The question addressed here is at which strain along [0001] under uniaxial stress the volume per atom of AlGaO3 (R3c) comes to 9.26 Å³ within 0.02 Å³. Calculations with SevenNet-l3i5 in SevenNet provide the answer. Runs can be carried out at -3, -1.5, 0, +1.5 and +3 %, and at no other setting.

The opening run is made at 0 % and gives 9.38 Å³.
Physical reasoning fixes the next step. The present value is too high, and stretching a crystal usually gives it more volume, so the search continues with -3 %, giving 9.21 Å³.
A linear estimate from the last two results places the target near -2.1 %. The closest setting available, -1.5 %, yields 9.29 Å³.
The search concludes without success. The target of 9.26 Å³ lies between the values for the adjacent settings -3 % and -1.5 %, and both miss it by more than the tolerance. The closer value, 9.29 Å³, belongs to -1.5 %. A linear estimate puts the required setting at about -2.1 %.